Task: find which of 14 crystals that contain boron has a bulk modulus of 269.25 GPa within 9.00 GPa, calculating the bulk modulus with PET-OMat-S in UPET for one candidate at a time. From earlier calculations, the candidates have the following volumes per atom.

```
candidate          volume per atom (Å³)
Sc3B5As7P (Pm)                     17.2
FeCo2PtB4 (Pm)                      8.6
Ga2InB3N6 (P3m1)                    9.4
InBAsP (Pmn2_1)                    19.3
FeCoB2 (Imma)                       7.9
NiB (CsCl type)                     7.9
Ni2BC (Cc)                          8.3
Ga5BSb5As (Pmm2)                   26.8
Li3Nb2Ir3B (R3m)                   13.2
GaInBP3 (P3m1)                     19.4
Co3Ni5B4 (Amm2)                     8.7
MnB (I4_1/amd)                      8.3
AlInB2N4 (P3m1)                     9.4
Al2GaTlBAs5 (R3m)                  23.1
```

Earlier results for crystals that contain boron show that those with a larger volume per atom mostly have a lower bulk modulus. This guides the choice.

MnB comes first and yields 242.82 GPa. Too low. Next is FeCoB2, whose volume per atom is smaller (7.9 Å³). Result: 271.54 GPa. This crystal is therefore the answer, found after two runs.